The question here is at which biaxial strain in its plane the minimum direct gap of WS2 (single layer) reaches 2.364 eV, within 0.020 eV. We answer it with HSE06 calculations in Quantum ESPRESSO. Structure relaxation was done in an earlier step, using r2SCAN. The set of settings that can be run is fixed to -1, -0.5, 0, +0.5 and +1 %.

At -1 %, the first calculation comes out at 2.404 eV. With the first run at the end of the range already too high, every remaining candidate lies on one side. The workflow picks 0 % and obtains 2.249 eV. We now know the target falls between -1 % and 0 %. At -0.5 %, between the two, we get 2.325 eV. The search ends without a match. The target 2.364 eV lies between the results for -1 % and -0.5 %, which are neighbouring settings, but neither result is within the tolerance. The closest is -0.5 %, with 2.325 eV. A straight line between the two results reaches the target at about -0.75 %.

The table below lists every run described above, in the order they were carried out.

```
strain (%),minimum direct gap (eV)
-1,2.404
0,2.249
-0.5,2.325
```